Which of 12 crystals with the rock-salt structure has a lattice parameter a of 4.71 Å, within 0.08 Å, is determined by calculating the lattice parameter a for one candidate at a time with PBEsol+D4 in VASP. The mean atomic mass is already known for each candidate and is listed below.

| candidate | mean atomic mass (u) |
|---|---|
| CaO | 28 |
| LaTe | 133 |
| WGe | 128 |
| TaN | 97 |
| MnS | 43 |
| SnTe | 123 |
| LiH | 4 |
| LiCl | 21 |
| CdSe | 96 |
| PbSe | 143 |
| PbTe | 167 |
| TlS | 118 |

Among crystals with the rock-salt structure, a higher mean atomic mass has mostly gone with a larger lattice parameter a in earlier results. The choice of candidate is guided by this. The lattice parameter a of PbTe, taken first, comes out as 6.39 Å. As the last value lies above the target, MnS, with a lower mean atomic mass of 43 u, follows. It yields 4.88 Å. The last two results, joined by a straight line, point to a mean atomic mass of about 29 u. The candidate CaO, with 28 u, lies closest and gives 4.76 Å. This crystal is therefore the one sought, and the search ends after three runs.